Our question concerns CoNiSi4 (C2/m): which biaxial strain in the (001) plane yields a density of 4.81 g/cm³ within 0.01 g/cm³? We proceed by running SevenNet-l3i5 calculations in SevenNet 0.13.0. Since calculations could be done at 0, +1, +2 and +3 % only, the question must be answered among these values.

The first run, at +2 %, gives 4.85 g/cm³. Because stretching a crystal usually lowers its density and the current value is too high, the search moves to +3 %. The result there is 4.81 g/cm³. The result is therefore acceptable and no further runs are needed.